A target volume per atom for Ga5InN6 (Cm) and the share of Ga replaced by Al that yields it

The volume per atom of Ga5InN6 (Cm) depends on the share of Ga replaced by Al. We look for the share of Ga replaced by Al that gives 12.04 Å³, within 0.04 Å³. For this we run PET-MAD-S 1.6 calculations in UPET. The runs are limited to 0, 20, 60, 80 and 100 %.

We start at 20 %. The result is 11.85 Å³. This value is too low. One run does not show which way to go. So we make a second run at 60 %. It gives 11.51 Å³. The last step went the wrong way. So the next run is at 0 %, on the other side. It gives 12.02 Å³. The result agrees with 12.04 Å³ within the tolerance. The search ends after three runs.